# Which of the films with (11-20) faces that contain sulfur has the wanted electron affinity

Among 9 films with (11-20) faces that contain sulfur, we look for one with an electron affinity of 3.96 eV, to within 0.04 eV. Each candidate is calculated in turn with PBE, using CP2K. The geometry of each crystal comes from an earlier relaxation with PBEsol. The table below gives the band gap of the candidates, as found in earlier calculations.

| candidate | crystal structure | film | band gap (eV) |
|---|---|---|---|
| Zn2SeS(11-20) | R3m | 7.8 Å | 2.24 |
| ZnCdSeS(11-20) | P3m1 | 8.1 Å | 2.01 |
| AlAgS2(11-20) | P3m1 | 12.2 Å | 1.53 |
| Pb3TeSeS(11-20) | P3m1 | 10.9 Å | 0.62 |
| Zn5Se2S3(11-20) | R3m | 7.7 Å | 2.46 |
| ZnCd2Te2S(11-20) | P3m1 | 4.3 Å | 2.31 |
| Pb5SeS4(11-20) | R-3m | 4.2 Å | 1.67 |
| Cd5Se2S3(11-20) | R3m | 8.4 Å | 1.63 |
| SnPbSeS(11-20) | P3m1 | 8.2 Å | 0.66 |

For films with (11-20) faces that contain sulfur, earlier results suggest that where the band gap is larger, the electron affinity is mostly smaller. That points us toward the next candidate.

For Cd5Se2S3(11-20), the first candidate, the electron affinity is 4.25 eV.

Too high. The next candidate, ZnCdSeS(11-20), has a larger band gap of 2.01 eV and gives 3.95 eV.

That matches the target of 3.96 eV, so this crystal is the one sought.